## Finding the shear strain between [001] and [100] at which ZrO2 (P4_2/nmc) reaches a set minimum optical phonon frequency

This search varies the shear strain between [001] and [100] for ZrO2 (P4_2/nmc). The target minimum optical phonon frequency is 82.5 cm⁻¹, within 0.5 cm⁻¹. Each run is a calculation with PBE in VASP. The available settings are 0, +1.5, +3 and +4.5 %. No other setting can be run.

Start at +1.5 %. The run gives 75.6 cm⁻¹.
Below the target. One point gives no direction. Second run at +3 %: 78.2 cm⁻¹.
The last two runs define a straight line. It meets the target near +5.5 %. The closest setting is +4.5 %, which gives 82.3 cm⁻¹.
This matches 82.5 cm⁻¹ within the tolerance. The search stops after three runs.

The runs are collected in the table below. The order is that of execution.

\begin{tabular}{lr}
\hline
strain (\%) & min. optical phonon at Γ (cm⁻¹) \\
\hline
1.5 & 75.6 \\
3 & 78.2 \\
4.5 & 82.3 \\
\hline
\end{tabular}